The aim of this series is to determine at which share of Cl replaced by I the formation energy of BiSCl (Pnma) reaches -0.755 eV/atom, within 0.007 eV/atom. Calculations with PBE+D3(BJ) in CP2K are used to answer this. Runs are possible at 0, 25, 50, 75 and 100 % and at no other settings.

The initial run was made at 50 % and produced -0.680 eV/atom. The result lies above the target. Since one run alone does not indicate the direction of change, a further calculation was performed at 75 %. It gave -0.646 eV/atom. The last step went in the wrong direction, so the next run was made on the other side, at 25 %. It gave -0.711 eV/atom. The last step went in the right direction but not far enough, so the next run was made further on, at 0 %. It gave -0.752 eV/atom. The tolerance is met, and the search is accordingly closed.